For Co2Ni3Si10 (Immm), the question is at which biaxial strain in the (001) plane the density reaches 4.759 g/cm³, within 0.009 g/cm³. Calculations with MACE-MPA-0 in MACE 0.3.16 answer it one run at a time. The calculations can only be carried out at a fixed set of settings, namely -1.2, 0, +1.2 and +2.4 %.

At 0 %, the starting point, the result is 4.815 g/cm³. With the current result too high, physics offers a clear hint: stretching a crystal usually lowers its density. Following that hint, the search moves to +1.2 %, which gives 4.755 g/cm³. That result lies within the tolerance, and the search ends here, after two runs. Interpolated between the runs, the point of exactly 4.759 g/cm³ lies near +1.12 %.